A crystal with a lattice parameter a of 6.06 Å, within 0.03 Å, is sought among 10 crystals of space group I-4 that contain phosphorus. One candidate at a time is calculated with SevenNet-l3i5 in SevenNet. The candidates and their known mean atomic masses are listed below.

```
candidate   mean atomic mass (u)
Zn2SiGeP4                   44.4
LiZnPS4                     33.1
GaPO4                       27.4
ScPO4                       23.3
MgZnSiGeP4                  39.3
Ga4SbAsP2                   67.2
AlPO4                       20.3
Cd2SiSnP4                   61.9
Al2Ga5InP8                  47.8
MgCdPb2P4                   84.4
```

Among crystals of space group I-4 that contain phosphorus, a higher mean atomic mass mostly goes with a larger lattice parameter a. This is known from earlier results. We use it to choose the next candidate.

The search starts with GaPO4, which gives 5.01 Å. Since the value is too low, MgCdPb2P4 is taken next for its higher mean atomic mass of 84.4 u. The result is 6.08 Å. This crystal is the one that was sought. Its value matches the target of 6.06 Å within the tolerance.